# Finding the biaxial strain in the (001) plane that gives CoAgAu2 (Pmm2) a chosen volume per atom

Target: a volume per atom of 16.567 Å³ ± 0.007 Å³ for CoAgAu2 (Pmm2). Setting varied: biaxial strain in the (001) plane. Method: PBE, run in VASP 6.6.1. Only the settings 0, +0.5, +1 and +1.5 % are available for runs.

A first run at 0 % yields 16.446 Å³. The result so far is too low. As stretching a crystal usually gives it more volume, the search moves to +0.5 %, which yields 16.502 Å³. A linear estimate from the last two runs gives about +1.08 %. The next run uses the nearest setting, +1 %, and gives 16.552 Å³. Not far enough yet. At +1.5 %, further in the same direction, the result is 16.585 Å³. The search ends without a match. Between +1 % and +1.5 % the result passes through 16.567 Å³, but neither run falls within the tolerance. +1 % comes closest with 16.552 Å³, and a straight line between the two results suggests about +1.23 %.